Out of 13 crystals that contain bromine, the goal is one with a maximum zone-centre phonon frequency without LO shift of 81.93 cm⁻¹, within 10.00 cm⁻¹. Candidates are calculated one after another with MACE-MPA-0 in MACE.

The volume per atom of every candidate is available from previous calculations, listed below.

| candidate | structure | volume per atom (Å³) |
|---|---|---|
| Li2Ag2BrCl3 | Pmm2 | 20.8 |
| Ta4BrN | P4mm | 16.8 |
| CsCaIBr2 | Pmma | 41.6 |
| RbScPBr | R3m | 28.4 |
| Tl3BrCl2 | P-6m2 | 36.5 |
| Cs2InAgBr6 | Fm-3m | 35.5 |
| In3BrO4 | P4/mmm | 15.9 |
| CsSnI2Br | P4/mmm | 46.7 |
| KBr | CsCl type | 33.2 |
| NaScPBr | R3m | 24.2 |
| LaSc2S4Br | P4/mmm | 30.1 |
| Cs2IBr | P4/mmm | 46.4 |
| RbBr | CsCl type | 36.7 |

A rule of thumb from earlier work on crystals that contain bromine: where the volume per atom is larger, the maximum zone-centre phonon frequency without LO shift is mostly lower. This guides the choice here.

I started with Cs2InAgBr6, which gives 160.44 cm⁻¹.

We are above the target, so I chose CsCaIBr2, which has a larger volume per atom (41.6 Å³). The calculation gives 182.86 cm⁻¹.

So CsCaIBr2 didn't follow the trend. Its result is further off, and the volume per atom is evidently not all that counts. To bring the value down, the next candidate needs a larger volume per atom. That is CsSnI2Br, with 46.7 Å³, which gives 51.09 cm⁻¹.

A straight line through the last two results puts the target at a volume per atom of about 45.5 Å³. Of the remaining candidates, Cs2IBr comes nearest (46.4 Å³), and it gives 83.00 cm⁻¹.

So this crystal is the one, found after four runs.